**Screening crystals of three elements for minimum direct gap**

We seek, among 10 crystals of three elements, a crystal whose minimum direct gap is 1.932 eV to within 0.200 eV. Each candidate is calculated in turn using PBE in CP2K.

Earlier calculations give the following values of formation energy for the candidates.

```
candidate  structure  formation energy (eV/atom)
SiGeO4          Pmmm                     -1.9788
GeSnSe4          I-4                     -0.2670
ZrSi3O8         Fmm2                     -2.9205
Si3Ge2C5         R3m                      0.0546
HfPbO4         P-4m2                     -2.1550
GeSn2N4        I-42d                      0.3231
Al3GaSb4       P-43m                     -0.1846
MgPbS2           R3m                     -0.8354
La4Hf3O12        R-3                     -3.5248
VInO4           P2/c                     -1.9295
```

Earlier results for crystals of three elements show that those with a higher formation energy mostly have a smaller minimum direct gap. This guides the choice of the next candidate. The first run concerns MgPbS2 and gives 1.357 eV. The result falls short of the target. We therefore choose VInO4, whose formation energy is lower (-1.9295 eV/atom), and obtain 1.584 eV. The result is below target, so a lower formation energy is called for. SiGeO4 has -1.9788 eV/atom and comes out at 2.434 eV. Result: no crystal found. The target was 1.932 eV, and by the guiding rule the formation energy of a suitable crystal should lie between -1.9788 eV/atom and -1.9295 eV/atom. None of the candidates not yet tried has formation energy in this interval. The nearest value obtained was 1.584 eV, for VInO4.